## A search among point defects in crystals that contain tin for a given substitution energy

To find a crystal among 10 point defects in crystals that contain tin whose substitution energy equals 3.75 eV within 0.10 eV, we calculated the substitution energy candidate by candidate using PBEsol in VASP.

The table below lists the distance to the site's neighbours of each candidate, as known from earlier calculations.

```json
[
  {"candidate": "Hf2Sn2TeS7", "crystal structure": "Cm", "defect": "Sc-doped, cell of 24 atoms", "mean distance to neighbours (Å)": 2.559},
  {"candidate": "SnGeSiC", "crystal structure": "R3m", "defect": "As-doped, cell of 28 atoms", "mean distance to neighbours (Å)": 2.142},
  {"candidate": "Zr10Sn7", "crystal structure": "P-31m", "defect": "In-doped, cell of 34 atoms", "mean distance to neighbours (Å)": 2.822},
  {"candidate": "MgCdSn2O6", "crystal structure": "R3", "defect": "Ga-doped, cell of 40 atoms", "mean distance to neighbours (Å)": 2.031},
  {"candidate": "Si3Ge2SnC2", "crystal structure": "P3m1", "defect": "Sb-doped, cell of 32 atoms", "mean distance to neighbours (Å)": 2.200},
  {"candidate": "Si3SnO8", "crystal structure": "C2", "defect": "Ge-doped, cell of 24 atoms", "mean distance to neighbours (Å)": 1.737},
  {"candidate": "CaCu2SnSe4", "crystal structure": "I-4", "defect": "Zn-doped, cell of 32 atoms", "mean distance to neighbours (Å)": 2.473},
  {"candidate": "Mg2GeSnO6", "crystal structure": "R3", "defect": "In-doped, cell of 40 atoms", "mean distance to neighbours (Å)": 2.166},
  {"candidate": "Si4GeSn2C5", "crystal structure": "Pm", "defect": "Al-doped, cell of 24 atoms", "mean distance to neighbours (Å)": 2.120},
  {"candidate": "Si7Sn", "crystal structure": "I-42m", "defect": "As-doped, cell of 32 atoms", "mean distance to neighbours (Å)": 2.458}
]
```

Earlier results for point defects in crystals that contain tin show that those with a larger distance to the site's neighbours mostly have a lower substitution energy, and this trend guided the choice among the candidates.

We began with Sb-doped Si3Ge2SnC2, for which the calculation yields 1.41 eV. The value falls short of the target, and we therefore selected Ge-doped Si3SnO8, whose distance to the site's neighbours of 1.737 Å is smaller. Its calculation gives 3.69 eV. This crystal is therefore the one sought, and the search ended after two runs.